# Finding the biaxial strain in its plane that sets the film height of GeSe (single layer)

For GeSe (single layer) we seek the biaxial strain in its plane that brings its film height to 2.673 Å, allowing a tolerance of 0.005 Å. The calculations are run with PBEsol in VASP 6.6.1. We are restricted to the settings -1.5, 0, +1.5 and +3 %, since runs are possible at these and at no others.

We begin at 0 % and obtain 2.643 Å. Since the result is too low and its trend is not yet known, a second calculation is carried out at +1.5 %, giving 2.610 Å. A linear estimate from the last two runs puts the target at roughly -1.4 %. The nearest setting we can use is -1.5 %, and there the result is 2.675 Å. The value is now close enough to 2.673 Å, and no further runs are needed.

The runs described above are listed in the table below, in the order in which they were carried out.

| strain (%) | height (Å) |
|---|---|
| 0 | 2.643 |
| 1.5 | 2.610 |
| -1.5 | 2.675 |